Which of 15 crystals that contain tin has a density of 5.93 g/cm³, within 0.20 g/cm³? We calculate the density for one candidate at a time with PBE in the unnamed plane-wave code.

Known mean atomic mass of each candidate:

| candidate | mean atomic mass (u) |
|---|---|
| Hf2Sn3O10 (Cmmm) | 58.21 |
| NiPdSn2 (Pmc2_1) | 100.63 |
| Si4Ge3Sn (Fmm2) | 56.12 |
| KNaSn7 (P3m1) | 99.23 |
| Fe2SnPbO6 (P4/mmm) | 53.36 |
| SiGe4SnN8 (R3m) | 39.24 |
| HfTi2SnO8 (P2) | 43.41 |
| WMo2Sn6 (C222) | 120.89 |
| Si3Ge3Sn2 (P3m1) | 67.45 |
| Ag3AuSn4 (C2/m) | 124.43 |
| MgTiGeSnO6 (R3) | 35.95 |
| TiNiSn (half-Heusler) | 75.09 |
| CdSnTe3 (R3m) | 122.78 |
| TiSnPb2O6 (Pmm2) | 67.70 |
| AgPtSn2 (P-3m1) | 135.09 |

In earlier results for crystals that contain tin, the mean atomic mass and the density mostly rise together. A higher mean atomic mass points to a higher density. This guides the search. The first candidate is WMo2Sn6. Its density comes out as 10.08 g/cm³. This is too high. So a crystal with a lower mean atomic mass is next: HfTi2SnO8, with 43.41 u. It gives 5.54 g/cm³. A straight line through the last two results puts the target at a mean atomic mass of about 50.07 u. Among those left, Fe2SnPbO6 comes nearest (53.36 u). It gives 7.72 g/cm³. The search ends without a match. Based on the results so far and the search rule, the wanted crystal should have a mean atomic mass between 43.41 u and 53.36 u. No untried candidate has a mean atomic mass in that range. The closest result was for HfTi2SnO8, with 5.54 g/cm³.